### Finding the biaxial strain in the (111) plane that gives CaMgGe (half-Heusler) a target band gap

The search looks for the biaxial strain in the (111) plane that brings the band gap of CaMgGe (half-Heusler) to 0.61 eV within 0.01 eV, using PBEsol calculations in VASP 6.6.1. Each run must use one of the following settings: -3, -2, -1 and 0 %.

Starting at -3 %, the result is 0.58 eV. The first run was made at an end of the range, and its value falls short of the target. This leaves settings on one side only, and -1 %, run next, gives 0.64 eV. Drawing a straight line through the last two runs puts the target at about -2.0 %. The run at -2 %, nearest to it, gives 0.61 eV. The tolerance is met, which completes the search after three runs.